The question here: at what pressure does the band gap of CdSe (wurtzite) reach 1.35 eV, within 0.02 eV? We answer it with r2SCAN calculations in the unnamed code. In this set of calculations, runs are possible at -2, -1, 0, 0.3, 0.7, 1.5, 3, 5, 7.5 and 10 GPa and nowhere in between.

We start at −1 GPa and get 1.06 eV. That is too low, and one run cannot tell us which way to go, so we try 0.7 GPa next. It gives 1.14 eV. Going by a straight line through the two latest runs, the target sits at about 5.16 GPa. We run at 5 GPa and obtain 1.29 eV. Drawing a straight line through the last two results, we expect the target at about 6.72 GPa. At 7.5 GPa, the nearest setting we can use, the result is 1.36 eV. That is within the tolerance, so the search ends here after four runs.